# Search for the biaxial strain in the (0001) plane that gives MgGeN2 (P3m1) the wanted mean nearest-neighbour distance

The aim is to find the biaxial strain in the (0001) plane at which MgGeN2 (P3m1) has a mean nearest-neighbour distance of 1.8764 Å (within 0.0010 Å), using MACE-MPA-0+D3(BJ) calculations carried out with MACE. Only the settings -2.25, -1.5, -0.75 and 0 % were accessible in the calculations.

A value of 1.8835 Å is obtained in the first run, at 0 %.

So far the result is too high, and stretching a crystal usually moves its atoms apart. The search therefore moves to -1.5 %, where the value is 1.8734 Å.

A linear estimate from the last two points puts the target near -1.05 %, so the next run is at -0.75 %, the closest available setting. It yields 1.8784 Å.

Between the adjacent settings -1.5 % and -0.75 % the results enclose 1.8764 Å without either lying within the tolerance. A linear estimate between them gives about -1.05 %. The closest of the computed results is 1.8784 Å, obtained for -0.75 %.